## AlGa2InSb4 (R3m): adjusting strain along [0001] under uniaxial stress to reach a given mean nearest-neighbour distance

At what strain along [0001] under uniaxial stress does the mean nearest-neighbour distance of AlGa2InSb4 (R3m) reach 2.696 Å, within 0.003 Å? We answer this with r2SCAN calculations in VASP. Only -3, -1.5, 0, +1.5 and +3 % can be used as settings for the runs.

Starting at 0 %, we obtain 2.680 Å. Because stretching a crystal usually moves its atoms apart, a result that is too low calls for a move towards +3 %. That run gives 2.708 Å. The last two points, joined by a straight line, meet the target at about +1.7 %. We used +1.5 %, the nearest setting, which gives 2.697 Å. That is within the tolerance of the target, so the search stops here.